### Adjustment of pressure to reach the required minimum direct gap of Sr2ZrTiO6 (P4/mmm)

For Sr2ZrTiO6 (P4/mmm), the pressure was sought at which the minimum direct gap equalled 2.536 eV to within 0.007 eV. All runs used LDA in SIESTA 5.4.2. The calculations could be set up at 0, 5, 10 and 15 GPa and at no other settings.

The search started at 0 GPa, which gave 2.438 eV. Since the first run was already at the limit of the range and gave too low a value, the remaining settings all lay in one direction. 5 GPa was selected next. Result: 2.491 eV. A straight-line estimate through the last two results gave roughly 9.2 GPa. Rounded to the nearest available setting, 10 GPa, this yielded 2.538 eV. This was within the tolerance, and the search ended after three runs.

The runs described above are listed below in the order in which they were carried out.

```
pressure (GPa),minimum direct gap (eV)
0,2.438
5,2.491
10,2.538
```